Using CHGNet 0.3.0 in the chgnet package, I went through 14 films that contain tin one at a time to find one with a surface energy of 0.69 J/m², allowing 0.04 J/m². I started from the mean nearest-neighbour distance values that earlier calculations had produced for the candidates:

| candidate | crystal structure | film | mean nearest-neighbour distance (Å) |
|---|---|---|---|
| GeSnO4(100) | P-42_1m | 6.9 Å | 1.90 |
| Ti2SnC(11-20) | P6_3/mmc | 4.8 Å | 2.25 |
| SnO2(100) | P4_2/mnm | 9.5 Å | 2.06 |
| La2NiSnO6(010) | P2_1/c | 5.8 Å | 2.08 |
| GeSn2C(100) | Pmn2_1 | 5.8 Å | 2.29 |
| Sr2TiSnO6(100) | I4/m | 8.5 Å | 2.06 |
| SnPbTeSe(11-20) | R3m | 8.8 Å | 2.85 |
| NaSn2As2(11-20) | R-3m | 8.1 Å | 2.73 |
| Ni3Sn(111) | Cu3Au type | 4.2 Å | 2.47 |
| MnNi2Sn(110) | Heusler | 8.4 Å | 2.51 |
| SnPbTe2(110) | P4/mmm | 12.7 Å | 3.05 |
| SrSnO3(001) | Pnma | 8.7 Å | 2.13 |
| Ag3Sn(100) | Pmmn | 4.8 Å | 2.90 |
| Na2CoSnO4(010) | C2/m | 4.7 Å | 2.06 |

I relied on a trend seen in earlier results for films that contain tin: a larger mean nearest-neighbour distance mostly came with a lower surface energy.

1. First I calculated NaSn2As2(11-20). Its surface energy was 0.21 J/m².
2. The result fell short, so the next pick was Ti2SnC(11-20), which has a smaller mean nearest-neighbour distance (2.25 Å). That gave 1.51 J/m².
3. A straight line through the last two results put the target at a mean nearest-neighbour distance of about 2.55 Å. Of the crystals left, MnNi2Sn(110) came nearest (2.51 Å), and it gave 0.67 J/m².

Since that was close enough to 0.69 J/m², this crystal was the one sought.